Search over strain along [0001] under uniaxial stress for the volume per atom of Al3Ni2 (P-3m1)

Target: a volume per atom of 14.065 Å³ for Al3Ni2 (P-3m1), within 0.010 Å³. Setting varied: strain along [0001] under uniaxial stress. Method: PW91 in VASP 6.6.1. Values are available at 0, +1, +2 and +3 %. Other settings have no entries.

We start at +1 %. This gives 13.977 Å³. The current value is too low. The next setting is +3 %, because stretching a crystal usually gives it more volume. The result is 14.148 Å³. A straight line through the last two runs reaches the target at about +2.0 %. The nearest available setting is +2 %. It gives 14.064 Å³. The target is met within the tolerance. The search ends after three runs.

The runs are listed here in the order they were made.

| strain (%) | volume per atom (Å³) |
|---|---|
| 1 | 13.977 |
| 3 | 14.148 |
| 2 | 14.064 |